The aim here is to find at which biaxial strain in the (11-20) plane the density of Sc2TiBiO6 (R3) comes to 5.721 g/cm³, within 0.007 g/cm³. I answer this with MACE-MPA-0 calculations in MACE. Calculations can be carried out only at the following settings: 0, +0.8, +1.6 and +2.4 %.

The initial calculation at 0 % resulted in 5.769 g/cm³.

Given that stretching a crystal usually lowers its density, and that the value so far was too high, the appropriate next setting was +0.8 %. At this setting I found 5.723 g/cm³.

With this value inside the tolerance, I stopped the search after two runs in total.